The longitudinal speed of sound of 11 crystals that contain arsenic is calculated one by one with MACE-MPA-0+D3(BJ) in MACE 0.3.16 until one comes within 0.1 km/s of 6.0 km/s.

The table below collects the mean nearest-neighbour distance of the candidates, as found in earlier calculations.

```
candidate            mean nearest-neighbour distance (Å)
Ca3Ag3As2P (P-62m)                                  2.79
Al2Ga3InAs6 (C222)                                  2.47
Al2In2As3P (Pmm2)                                   2.46
Sr2Ca2As2O (I4/mmm)                                 2.62
OsAs2 (Pnnm)                                        2.43
AlGa3In2As6 (C222)                                  2.50
Al5As3P2 (R3m)                                      2.40
Al2AsP (R3m)                                        2.38
La2AsN (Fd-3m)                                      2.77
Al3As2PO12 (C2)                                     1.67
Ti4Co4SbAs3 (P-43m)                                 2.43
```

Since earlier results for crystals that contain arsenic show that those with a larger mean nearest-neighbour distance mostly have a lower longitudinal speed of sound, the mean nearest-neighbour distance of each candidate offered a guide to where its longitudinal speed of sound would lie.

For the first candidate, Al5As3P2, the calculated longitudinal speed of sound is 6.7 km/s.

The result is too high. Turning to a larger mean nearest-neighbour distance, the next candidate is Sr2Ca2As2O (2.62 Å), which gives 5.0 km/s.

According to a straight line through the last two results, a mean nearest-neighbour distance of about 2.49 Å should meet the target. The closest of the remaining crystals is AlGa3In2As6, with 2.50 Å, which gives 4.4 km/s.

For AlGa3In2As6, the value moved away from the target. The mean nearest-neighbour distance is evidently not the only factor, and the search continues. With the value too low, a candidate with a smaller mean nearest-neighbour distance follows. OsAs2, whose mean nearest-neighbour distance is 2.43 Å, gives 6.0 km/s.

This matches the target of 6.0 km/s, so the search stops with this crystal.